### Finding the share of P replaced by As that gives GaAlP2 (P-4m2) a target volume per atom

We ask at which share of P replaced by As the volume per atom of GaAlP2 (P-4m2) reaches 21.91 Å³, within 0.04 Å³. We answer this with GFN1-xTB calculations in tblite. Calculations are available only at 0, 25, 50, 75 and 100 %.

The first run, at 100 %, gives 22.80 Å³. The first run used a setting at one end of the range and gave a value that is too high. Only settings on one side remain. The next run therefore uses 50 %, which gives 22.20 Å³.

A linear estimate from the last two runs points to about 26 %. We run the closest available setting, 25 %. This yields 22.02 Å³. A linear estimate places the target near 10 %. The closest available setting is 0 %. The run gives 21.92 Å³. With this result inside the tolerance, the search stops.

All runs are listed below in the order in which they were made.

```
share replaced (%)  volume per atom (Å³)
100                                22.80
50                                 22.20
25                                 22.02
0                                  21.92
```